It was to be found at which share of Se replaced by Te the volume per atom of LiGaSe2 (P-4m2) comes to 28.392 Å³, within 0.300 Å³. For this, calculations were run with PBEsol in GPAW. The settings at which runs are possible are limited to 0, 25, 75 and 100 %.

At 25 %, the first run gave 24.386 Å³. Too low a value was obtained, and one run does not show which way to go. A second run at 100 % gave 29.075 Å³. With the target between the results at 25 % and 100 %, the run at 75 %, lying between these, was made next and gave 27.418 Å³. The target of 28.392 Å³ could not be met within the tolerance. It falls between the results for 75 % and 100 %, two neighbouring settings, and of these 100 % is closer, with 29.075 Å³. Interpolating linearly between the two results places the target at about 90 %.